Matching a wanted band gap within crystals that contain tellurium

Which of 11 crystals that contain tellurium has a band gap of 0.705 eV, within 0.070 eV? We calculate the band gap one candidate at a time with PBE+D3(BJ) in GPAW. Structures used here come from earlier relaxations with PBE.

The known mean atomic mass of all candidates is listed in the following table.

```
candidate            mean atomic mass (u)
Zn2TeS (P-4m2)                       72.6
MgCd2Te3 (P3m1)                     105.3
SrTe (rock salt)                    107.6
TeO2 (P2_12_12_1)                    53.2
ZnBe2CdTeSe3 (Pmm2)                  70.0
Ga6SbPTe4 (C2/m)                     90.1
Be2Cd2TeSe3 (Pmm2)                   75.9
ZnCd2Te3 (P6_3mc)                   112.2
MgZn3Te4 (Cm)                        91.4
CdSnTe3 (R3m)                       122.8
Zn2CdHgTe4 (Cm)                     119.3
```

Earlier results for crystals that contain tellurium show that those with a higher mean atomic mass mostly have a smaller band gap. This guides the choice of candidates.

The first candidate is TeO2, and its band gap comes out as 2.895 eV.

Since the value is above the target, we turn to Zn2CdHgTe4, with a higher mean atomic mass of 119.3 u. It returns 0.344 eV.

The straight line through the last two results reaches the target at a mean atomic mass of about 109.9 u. Next is ZnCd2Te3, whose mean atomic mass of 112.2 u is nearest, and the result is 0.621 eV.

From the last two results, a linear estimate points to a mean atomic mass of roughly 110.0 u. Among those left, SrTe is closest with 107.6 u. It returns 1.824 eV.

The search ends without a match. From the results so far and the rule that guided the search, the wanted crystal should have a mean atomic mass between 107.6 u and 112.2 u, but none of the untried candidates lies in that range. The closest result was that of ZnCd2Te3, at 0.621 eV.